What biaxial strain in the (010) plane brings Hf2TiVO8 (Pm) to the wanted density

The task is to find the biaxial strain in the (010) plane at which Hf2TiVO8 (Pm) has a density of 4.23 g/cm³, to within 0.01 g/cm³. The density is calculated with PET-OMat-S in UPET. Only the settings 0, +0.75, +1.5 and +2.25 % are available for the runs, so the answer has to be one of these.

A first run is made at 0 %, and it gives 4.31 g/cm³. It is known that stretching a crystal usually lowers its density. Since the value so far is too high, this points the search toward +1.5 %, and that setting gives 4.23 g/cm³. This is within the tolerance of the target, so the search ends here.